**Finding the biaxial strain in the (11-20) plane that gives MgTe (wurtzite) a target density**

Which biaxial strain in the (11-20) plane brings the density of MgTe (wurtzite) to 3.696 g/cm³, within 0.007 g/cm³? The answer is sought with PBE in GPAW. Calculations are available only at the following settings: -2, -1, 0, +1 and +2 %.

Starting at 0 %, the run gives 3.663 g/cm³. The value so far is too low. Since stretching a crystal usually lowers its density, the next run moves to -2 %, which gives 3.734 g/cm³. Drawing a straight line through the last two results puts the target near -0.9 %. At the nearest setting, -1 %, the result is 3.699 g/cm³. Here the result meets the tolerance, and the search ends.